At which strain along [11-20] under uniaxial stress does the uniaxial stress of SiC (R-3m) come to 4.8 GPa, within 0.5 GPa? The question was answered with GFN1-xTB calculations carried out in tblite. Runs are available at -1.6, -0.8, +0.8 and +1.6 % and at no other settings, which means the setting in question can only be one of these.

At -1.6 %, the first value obtained is -5.4 GPa. It is known that more stretching needs more tensile stress. With the current value too low, this pointed the search toward +0.8 %, and the run there gave 2.6 GPa.

Drawing a straight line through the two most recent points puts the target at roughly +1.46 %, and the run at +1.6 %, the nearest available setting, yields 5.1 GPa. Since the value is within the tolerance, the search ends at this run, having used three runs in total.